### A search among crystals that contain niobium for a chosen formation energy

I sought, among 12 crystals that contain niobium, a crystal with a formation energy of -0.4455 eV/atom within 0.0600 eV/atom. The formation energy was computed with PBE in GPAW 26.7.0, one candidate at a time. The table below gives the mean nearest-neighbour distance for each candidate, as obtained in earlier calculations.

```
candidate         mean nearest-neighbour distance (Å)
NbRu (CsCl type)                                2.746
Zr2TiNbSi4 (Pm)                                 2.550
Nb2MoSi4Ge2 (Cm)                                2.674
HfNb3Si3Ge (Pm)                                 2.551
NaSc2NbO6 (P4mm)                                2.017
NbCr2C3 (P-3m1)                                 2.101
TaNbAsP (Cm)                                    2.558
TiNbAl6 (P4/mmm)                                2.720
TaNbGeSe (P1)                                   2.627
NaNbSb2O6 (P4mm)                                2.065
Ta5NbC6 (P-3m1)                                 2.235
Ti7NbC4 (R3m)                                   2.109
```

My choice is guided by earlier results for crystals that contain niobium, in which those with a larger mean nearest-neighbour distance mostly also show a higher formation energy.

I began with Nb2MoSi4Ge2, for which the formation energy comes out as -0.3759 eV/atom. Since the value exceeds the target, the next candidate should have a smaller mean nearest-neighbour distance. I chose TaNbGeSe (2.627 Å) and obtained -0.4302 eV/atom. With this, I have found the crystal sought. The search took two runs.